Search over biaxial strain in the (001) plane for a target volume per atom of NbO2 (I4_1/amd)

At which biaxial strain in the (001) plane does the volume per atom of NbO2 (I4_1/amd) reach 11.517 Å³, within 0.010 Å³? r2SCAN calculations in the unnamed plane-wave code answer this. You can run the calculation at -1.5, -1, -0.5 and 0 %, but at no other setting.

The first run, at 0 %, gives 11.817 Å³. So far the result is too high, and stretching a crystal usually gives it more volume. The search therefore moves to -1 % and obtains 11.622 Å³. From a straight line through the last two points, the target lies at about -1.54 %. At -1.5 %, the nearest available setting, the run gives 11.524 Å³. That meets the target 11.517 Å³ within the tolerance. Search complete after three runs.